## Screening of single layers for a chosen value of the electron affinity

I ask which of 12 single layers has an electron affinity of 4.948 eV, within 0.040 eV, and calculate the electron affinity one candidate at a time with PBE in PySCF 2.15.1. Before these calculations, I relaxed the crystal structures with a different method, r2SCAN. For each candidate, earlier calculations provide the band gap, which I list below.

```
candidate    band gap (eV)
Bi2Se3               0.873
InBr3                3.072
Bi2Sb4Te9            0.680
Bi2Te3               0.904
PtSnS4               1.347
Bi2S3                1.063
Bi2Sb4Se9            0.541
PtSe2                1.410
HfPtS4               0.980
InCl3                3.888
Bi2Sb4TeSe8          0.586
InI3                 1.853
```

For single layers, earlier results indicate that the electron affinity is mostly smaller where the band gap is larger. This guides my choice. A first calculation for Bi2Sb4Te9 yields 4.436 eV. Too low. A crystal with a smaller band gap comes next, namely Bi2Sb4Se9 at 0.541 eV, which gives 4.962 eV. This crystal matches the target of 4.948 eV within the tolerance, so it is the one I was looking for. The search took two runs.